Calculations with PBE in VASP 6.6.1 are used to find the biaxial strain in the (0001) plane at which the band gap of Mg3Zn2CdO6 (P3m1) equals 0.787 eV within 0.005 eV. Runs are restricted to -2, -1, 0, +1 and +2 %, and the search is confined to these settings.

A first run at 0 % yields 0.845 eV. Too high, but the direction is not yet clear from a single run. A second run at +1 % gives 0.867 eV.

A straight line through the last two runs reaches the target at about −2.6 %. The nearest available setting, −2 %, gives 0.785 eV. This is within the tolerance. The search is complete after three runs.